RhRe (P4/mmm): strain along [110] under uniaxial stress required for a target volume per atom

Runs with PBE in Quantum ESPRESSO 7.5 are used to locate the strain along [110] under uniaxial stress at which the volume per atom of RhRe (P4/mmm) equals 14.329 Å³, within 0.007 Å³. Available settings for the runs: -1, 0, +1 and +2 %. No other values can be run.

At 0 % the first run gives 14.370 Å³.

Value too high at this point. Because stretching a crystal usually gives it more volume, the correction points toward -1 %. Run at -1 %: 14.325 Å³. The run at -1 % gives 14.325 Å³, which meets the target. Runs made: two runs.